## Finding a wanted maximum zone-centre phonon frequency without LO shift among crystals that contain iodine

The aim is to find which of 10 crystals that contain iodine has a maximum zone-centre phonon frequency without LO shift of 410.0 cm⁻¹, within 10.0 cm⁻¹. The maximum zone-centre phonon frequency without LO shift is calculated with PBE+D3(BJ) in GPAW, one candidate at a time.

Before the search, the mean atomic mass of all candidates is known. The values are given below.

```
candidate  structure  mean atomic mass (u)
NiICl            R3m                 73.68
CuI           P4/nmm                 95.22
CdHgI4         P-4m2                136.77
ZnCdAsI         P3m1                 94.90
ScNbP2I2          Pm                 75.60
Zn2AsI          P3m1                 83.15
HfI4            P2/c                137.22
Mg2PI            R3m                 51.62
Bi2I5Br           Cm                141.55
Be2PI           P3m1                 43.97
```

Among crystals that contain iodine, a higher mean atomic mass has mostly gone with a lower maximum zone-centre phonon frequency without LO shift in earlier results, and the search makes use of this.

The first candidate is ZnCdAsI, whose maximum zone-centre phonon frequency without LO shift comes out as 249.1 cm⁻¹. This is too low, so the next candidate should have a lower mean atomic mass: Mg2PI, with 51.62 u. It gives 412.7 cm⁻¹. That result is within the tolerance, so this is the crystal that was sought.